At which share of Li replaced by Na does the volume per atom of Li2O (antifluorite) reach 13.32 Å³, within 0.30 Å³? PBEsol calculations in Quantum ESPRESSO answer this. Calculations are available only at the following settings: 0, 25, 50, 87.5 and 100 %.

A first run is made at 0 %. It gives 8.01 Å³.

Because the first setting lay at the limit of the range and the value came out too low, only one side is left to search. The run at 50 % gives 11.49 Å³.

A straight line through the two latest runs gives about 76 %. Rounded to the nearest setting, 87.5 %, the run yields 13.48 Å³.

The value falls inside the tolerance around the target, 13.32 Å³, and the search ends.